Which of 12 crystals of space group C2 has a minimum optical phonon frequency of 95.2 cm⁻¹, within 5.0 cm⁻¹? To find out, the minimum optical phonon frequency is calculated for one candidate at a time with PET-OMAD-S in UPET. The table below lists, for each candidate, the volume per atom obtained in earlier calculations.

```
candidate     volume per atom (Å³)
Hf2SiGe3                    16.904
TiVSi3Ge                    13.549
TiTaSi3Ge                   14.480
Mg2Cd2P2BrCl                27.240
Mg6TeSe3S2                  25.899
NaLiC2                      15.055
Sb4Te3Se3                   29.176
In2Ag2Te3S                  30.507
Ga4Te3Se3                   27.639
W3Mo5                       15.481
TiNbSi3Ge                   14.503
NaV2BiO7                    15.047
```

The choice of candidates is guided by what earlier results show for crystals of space group C2, namely that those with a larger volume per atom mostly have a lower minimum optical phonon frequency.

1. We start with Sb4Te3Se3, for which the calculation gives 30.8 cm⁻¹.
2. Being below the target, the result points toward a smaller volume per atom, so we calculate W3Mo5 (15.481 Å³) and find 103.8 cm⁻¹.
3. The linear estimate based on the two most recent results is a volume per atom of about 17.094 Å³. Hf2SiGe3 comes closest among the remaining crystals, at 16.904 Å³, and gives 94.9 cm⁻¹.

Because this result meets the target of 95.2 cm⁻¹ within the tolerance, this crystal is the one the search was after.